I looked for the pressure at which BaCaTi2O6 (P4/mmm) has a lattice parameter c of 7.73 Å, within 0.01 Å. The runs used PBE in VASP 6.6.1. The calculations can only be done at 0, 4, 8 and 12 GPa, so those are the values to pick from.

The first run, at 0 GPa, gave 7.90 Å. We are too high at this point. It is known that pressure usually shortens the lattice parameters. That points to 4 GPa, which gives 7.84 Å.

A straight line through the last two runs reaches the target at about 11.3 GPa. The nearest available setting is 12 GPa. It gave 7.73 Å. This lies within the tolerance of the target. The search took three runs.